Calculations with r2SCAN in VASP 6.6.1 are used to find the biaxial strain in the (110) plane that gives KLaZrSnO6 (I-4) a minimum direct gap of 4.697 eV, with a tolerance of 0.020 eV. Runs are available at -2, -1, 0, +1 and +2 % and at no intermediate or further settings.

Starting at 0 %, the calculated value is 4.501 eV.

This is too low. Since one run does not show which direction to go, a second run is made at -1 %. It gives 4.604 eV.

From the last two runs, a linear estimate gives roughly -1.9 %. The next run is therefore at -2 %, the nearest possible setting, and gives 4.697 eV.

This is sufficiently close to the target of 4.697 eV, so the search ends after three runs.